### The pressure at which NiSi2 (fluorite) has the wanted change in volume per atom

The question is which pressure gives NiSi2 (fluorite) a change in volume per atom of -2.730 %, to within 0.300 %. I answered it with PBE calculations in Quantum ESPRESSO. Runs are only available at 4, 8, 12 and 16 GPa.

The first run, at 16 GPa, gives -8.591 %. The value from the first run, at the edge of the available settings, is too low. That leaves one direction only, and 8 GPa gives -4.835 %.

A linear estimate from the last two runs points to about 3.5 GPa, so I ran the nearest setting, 4 GPa: -2.594 %. That meets the target of -2.730 % within the tolerance, so no further runs are needed.